**Tuning the density of Al2Ga3As3P2 (Cm) through the share of Ga replaced by In**

The density of Al2Ga3As3P2 (Cm) should come to 4.56 g/cm³, within 0.02 g/cm³. Runs with PET-OMAD-S in UPET search for the share of Ga replaced by In that gives it. We can run at 0, 33.3, 66.7, 83.3 and 100 % only.

The search starts at 83.3 %, which gives 4.52 g/cm³.

That is too low, and one run does not show which way to go, so a second run follows at 100 %: 4.57 g/cm³.

This is within tolerance of the target, so the search ends.